We want to find the share of C replaced by Si at which C (diamond) has a shear modulus of 58 GPa, give or take 6 GPa. To get there, we run Tersoff in LAMMPS. The runs are limited to 0, 12.5, 50, 87.5 and 100 %, with nothing in between.

First try: 50 %, which gives 181 GPa.

That's too high, and from one run we can't tell which way to go, so we try 100 %. It gives 57 GPa.

That's within the tolerance of the target, so we can stop here.